Calculations with PBEsol in VASP 6.6.1 were made to find at which biaxial strain in the (001) plane the maximum zone-centre phonon frequency without LO shift of Cu3Pd (Cu3Au type) would come to 248.6 cm⁻¹, with a tolerance of 0.4 cm⁻¹. Calculations could be performed at -2, -1, 0, +1 and +2 %, and at these settings alone.

The search began at 0 %, where the value came out at 249.9 cm⁻¹.

As the result lay above the target and the direction was not yet known, a second run was made at +1 %. This gave 248.9 cm⁻¹.

The result was therefore close enough to the target of 248.6 cm⁻¹, and no further runs were made.